The task is to find, among 11 point defects in crystals that contain tungsten, a crystal with a change in volume per atom of 3.83 %, within 0.20 %. Candidates are calculated one after another with rVV10 in the unnamed code. For each candidate, the distance to the site's neighbours has already been calculated. These values are collected in the following table.

```
candidate,crystal structure,defect,mean distance to neighbours (Å)
NbWSe2S2,Pm,12.5% P,2.46
ZrWTe2S2,P-6m2,"As-doped, cell of 24 atoms",2.56
Ta2W2Te3Se2S3,P3m1,25% Bi,3.14
W2SeS3,P3m1,"P-doped, cell of 24 atoms",2.45
WMoTe4,C2/m,"In-doped, cell of 24 atoms",3.00
WMo2Te4Se2,P3m1,"S-doped, cell of 63 atoms",2.43
Ta2W2TeS7,P3m1,"V-doped, cell of 48 atoms",2.55
WS2,P6_3/mmc,"Ag-doped, cell of 24 atoms",2.58
TaWMo2S8,Pmm2,"I-doped, cell of 24 atoms",2.80
WMo3Te4S4,P3m1,"Se-doped, cell of 48 atoms",2.60
VWTe2Se2,P-6m2,"S-doped, cell of 24 atoms",2.47
```

Earlier results for point defects in crystals that contain tungsten show that those with a larger distance to the site's neighbours mostly have a larger change in volume per atom. This guides the choice of the next candidate.

For NbWSe2S2 with 12.5% P, taken first, the result is −0.11 %.

The value is below the target, which points to a larger distance to the site's neighbours. Accordingly, In-doped WMoTe4 (distance to the site's neighbours 3.00 Å) is calculated and gives 3.86 %.

This agrees with the target of 3.83 % within the tolerance, which identifies the crystal sought after two runs.